# Adjusting biaxial strain in the (111) plane to reach a target strain normal to the plane in Pd (fcc)

A series of r2SCAN calculations in VASP 6.6.1 was undertaken to establish the biaxial strain in the (111) plane at which the strain normal to the plane of Pd (fcc) lies within 0.20 % of −1.66 %. It should be noted that results can be obtained only at -1.5, -0.75, +0.75 and +1.5 %.

The initial run was made at +0.75 % and produced −0.79 %.

It is established that a crystal that is stretched in a plane usually gets thinner across it. Given that the value so far is too high, the next setting to examine is +1.5 %, and its result is −1.57 %.

The result is within the tolerance, so no further runs are required.